**Search over strain along [001] under uniaxial stress for a set uniaxial stress in VW2MoS8 (Pmm2)**

Calculations with GFN1-xTB, run in tblite 0.8.0, are used to find the strain along [001] under uniaxial stress at which VW2MoS8 (Pmm2) has a uniaxial stress of -1.8 GPa to within 0.3 GPa. The available settings are limited to -2, -1, +1 and +2 %.

The first run, at +2 %, gives 2.9 GPa.

With the result too high and given that more stretching needs more tensile stress, the search moves to -1 %: -1.6 GPa. The result is close enough to the target, and no further runs are needed.